Matching a wanted elastic constant C44 among crystals of space group Pm-3

The question is which of 16 crystals of space group Pm-3 has an elastic constant C44 of 36 GPa, within 2 GPa. The elastic constant C44 is calculated with SevenNet-l3i5 in SevenNet, for one candidate at a time.

The following table collects known values. It lists the mean nearest-neighbour distance of each candidate, as found in earlier calculations.

| candidate | mean nearest-neighbour distance (Å) |
|---|---|
| Mn6AlSi | 2.300 |
| AlW6Si | 2.554 |
| V6FePd | 2.375 |
| V6NiSn | 2.357 |
| Ta6AuPd | 2.684 |
| Mn6AlIn | 2.288 |
| V6AlIn | 2.407 |
| Ta6HgSn | 2.727 |
| Mn6FeNi | 2.279 |
| V6AlP | 2.387 |
| Ta6CuAu | 2.655 |
| Cr6FeNi | 2.287 |
| Ta6FeNi | 2.623 |
| FeNiW6 | 2.539 |
| Ta6AlSi | 2.654 |
| V6NiGe | 2.407 |

Earlier work on crystals of space group Pm-3 gives a rule. A larger mean nearest-neighbour distance mostly means a lower elastic constant C44. The search follows this rule.

1. The search starts with Ta6AuPd. It gives 21 GPa.
2. This is too low. So the next candidate should have a smaller mean nearest-neighbour distance. It is FeNiW6, with a mean nearest-neighbour distance of 2.539 Å. It gives 58 GPa.
3. By a linear estimate, the target needs a mean nearest-neighbour distance of about 2.625 Å. Among the remaining crystals, Ta6FeNi is closest (2.623 Å). It gives 50 GPa.
4. Since this is too high, Ta6CuAu is chosen next. Its mean nearest-neighbour distance, 2.655 Å, is larger. It gives 35 GPa.

This crystal fits. Four runs were made in all.